**Which strain along [100] under uniaxial stress yields the wanted band gap in W4Te7Se (Pm)**

Which strain along [100] under uniaxial stress gives W4Te7Se (Pm) a band gap of 0.922 eV? A deviation of up to 0.008 eV is accepted. The band gap is calculated with TASK in GPAW. r2SCAN+rVV10 was used for the relaxation that preceded these calculations. Runs are possible only at 0, +0.8, +1.6 and +2.4 %.

The first setting tried is 0 %. It yields 1.025 eV.

The value from the first run is too high. That run used an extreme setting, so every remaining setting lies on one side. We try +1.6 % next and get 0.927 eV.

Close enough to the target of 0.922 eV. The search ends after two runs.